We want the biaxial strain in its plane at which MoTeSe (single layer) has a mean nearest-neighbour distance of 2.6208 Å, within 0.0020 Å. The calculations for this are done with r2SCAN in VASP. For this question, the runs are limited to 0, +1.2, +2.4 and +4.8 %. Other settings cannot be computed here.

At 0 %, the first calculation gives 2.6050 Å. Our result is too low, so we need to move the setting. We know that stretching a crystal usually moves its atoms apart. That points us to +2.4 %, which gives 2.6243 Å. Since the results at 0 % and +2.4 % are on either side of the target, we pick +1.2 %, between the two. This gives 2.6144 Å. The settings +1.2 % and +2.4 % are neighbours, and the target of 2.6208 Å lies between their results, but neither result is within the tolerance. The closest is +2.4 %, with 2.6243 Å. A straight line between the two results reaches the target at about +2.0 %.

The table below lists every run described above, in the order in which it was made.

| strain (%) | mean nearest-neighbour distance (Å) |
|---|---|
| 0 | 2.6050 |
| 2.4 | 2.6243 |
| 1.2 | 2.6144 |